Calculations with PET-OMAD-S in UPET 0.3.1 were used to determine the strain along [001] under uniaxial stress at which the volume per atom of Al2O3 (C2/m) reaches 9.46 Å³, within 0.01 Å³. No settings other than -2, -1, 0, +1 and +2 % were considered in the calculations.

A first run is made at +2 %. It gives 9.50 Å³.
The next run used 0 %, which gave 9.44 Å³. This setting was chosen on the side indicated by physics, since stretching a crystal usually gives it more volume and the preceding value was too high.
The last two runs, joined by a straight line, place the target at about +0.7 %. At +1 %, the nearest setting available, 9.46 Å³ is obtained.
The deviation from the target is within the tolerance. The search was therefore closed.

A complete record of the runs, arranged in the order in which they were made, is given in the table below.

```
strain (%)  volume per atom (Å³)
2                           9.50
0                           9.44
1                           9.46
```